The task was to set the pressure so that Y2HfGeO7 (Cm) had a density of 7.08 g/cm³, within 0.02 g/cm³. Calculations with PET-MAD-S 1.6 in UPET answered it. Runs were possible only at 0, 2.5, 5, 7.5 and 10 GPa.

The first run was at 0 GPa. It gave 6.58 g/cm³.
The current value was too low. The next step followed from the fact that pressure raises the density. We chose 5 GPa. It gave 6.83 g/cm³.
A linear estimate put the target at about 10.0 GPa. The next run used 10 GPa, the nearest setting. Result: 7.07 g/cm³.
This was within the tolerance. The search stopped.